The question was which of 11 crystals of three elements had a mean nearest-neighbour distance of 2.63 Å, within 0.02 Å. We calculated the mean nearest-neighbour distance one candidate at a time, with PET-OMat-S+D3(BJ) in UPET 0.3.1.

This was the mean atomic mass we already knew for each candidate:

\begin{tabular}{lr}
\hline
candidate & mean atomic mass (u) \\
\hline
AlAgS2 (R-3m) & 49.74 \\
KMgF3 (cubic perovskite) & 24.08 \\
CdSnAs2 (I-42d) & 95.24 \\
In6Se5S (Cm) & 92.99 \\
HfSn3O8 (C2/m) & 55.22 \\
SrSnO3 (cubic perovskite) & 50.87 \\
KBaI3 (R-3) & 111.43 \\
HfPtS4 (P2/m) & 83.64 \\
ZnCd6S7 (I-4m2) & 68.88 \\
Hg3Te2Se (P3m1) & 155.99 \\
In3AsP2 (Cc) & 80.22 \\
\hline
\end{tabular}

The choice was guided by earlier results for crystals of three elements, where those with a higher mean atomic mass mostly also had a larger mean nearest-neighbour distance.

1. First up was KBaI3. Its mean nearest-neighbour distance was 3.42 Å.
2. It was too high, so we went for a crystal with a lower mean atomic mass. That was AlAgS2, at 49.74 u, and it came out at 2.36 Å.
3. From the last two results, a straight line gave about 65.45 u as the mean atomic mass to aim for. Among the remaining crystals ZnCd6S7 was closest, at 68.88 u, and it gave 2.50 Å.
4. Joining the last two results with a straight line, we put the target at a mean atomic mass of roughly 86.65 u. We took HfPtS4, the closest one left at 83.64 u, and got 2.44 Å.
5. The result for HfPtS4 moved away from the target, against the rule of thumb, so mean atomic mass was not all that mattered. We went on with the search. To bring the value up, the next pick had a higher mean atomic mass. It was CdSnAs2, whose mean atomic mass was 95.24 u, and the result was 2.64 Å.

So CdSnAs2 met the target, at 2.64 Å.